### Finding the biaxial strain in the (0001) plane that gives CuSn (NiAs type) a chosen product of resistivity and mean free path

Using the unnamed code with PBEsol, we search for the biaxial strain in the (0001) plane at which the product of resistivity and mean free path of CuSn (NiAs type) equals 8.959 ×10⁻¹⁶ Ω m² to within 0.008 ×10⁻¹⁶ Ω m². Keep in mind that runs are possible at -2.4, -1.2, 0, +1.2 and +2.4 % and at no other settings.

A first run at 0 % gives a value of 8.998 ×10⁻¹⁶ Ω m². That lies above the target. To see which direction helps, we add a run at −1.2 %, and obtain 8.959 ×10⁻¹⁶ Ω m². This value is close enough to the target, so the search is finished.